## The strain normal to the plane of ZrSi4GeN8 (I-4) as a function of biaxial strain in the (001) plane

At what biaxial strain in the (001) plane would the strain normal to the plane of ZrSi4GeN8 (I-4) reach -2.407 %, within 0.200 %? Calculations with GFN1-xTB in tblite 0.8.0 were used to find out. Only a fixed set of settings was available for the simulations: -1.6, -0.8, +0.8 and +1.6 %.

The first run, at +0.8 %, gave -1.197 %. With the current value too high, the search drew on a basic fact: a crystal that is stretched in a plane usually gets thinner across it. Following it, the next run was made at +1.6 % and gave -2.441 %. That was close enough to -2.407 %, and the search ended after two runs.